To find a crystal among 12 crystals of three elements with a minimum direct gap of 4.431 eV, within 0.200 eV, the candidates were calculated one by one with PBE0, using the unnamed code. Before these calculations, the structures had been relaxed using PBEsol. For all candidates, the mean atomic mass had already been established. It is listed below.

```
candidate,mean atomic mass (u)
SnSiO4 (P2_1),35.1
W3SeO12 (Pmm2),51.4
SiGeO4 (C222_1),27.5
ScInN2 (P4/mmm),46.9
CsCd4P3 (R-3m),84.4
Hf2SnO6 (Immm),63.5
Ca2GeO4 (P2_1/c),31.0
Mg2SeS (R-3m),39.9
ZrHfO4 (P-4m2),55.6
Al5GaP6 (Pmm2),32.5
ScTaO4 (Cmmm),48.3
In2SbAs (R3m),106.6
```

For crystals of three elements, a higher mean atomic mass had mostly coincided with a smaller minimum direct gap in earlier results, so candidates were selected with this in mind.

1. For the first candidate, ZrHfO4, the calculation gave a minimum direct gap of 6.821 eV.
2. This was too high, so a crystal with a higher mean atomic mass was tried next: Hf2SnO6, with a mean atomic mass of 63.5 u. It gave 4.319 eV.

This was the crystal that had been sought, and the search ended there.